For MoTeSe (R3m), we look for the biaxial strain in the (0001) plane at which the strain normal to the plane comes to -1.64 %, allowing 0.20 % either way. We use PET-OMat-S+D3(BJ) in UPET for each calculation. The available settings are -2.4, -1.2, +1.2 and +2.4 %, and runs can only be done at these values.

We start at +1.2 % and get -0.93 %.

So far the value is too high. Here some physics helps: a crystal that is stretched in a plane usually gets thinner across it. Following that, we try +2.4 % and get -1.56 %.

Good, that lies within the tolerance of the target value. The search ends here.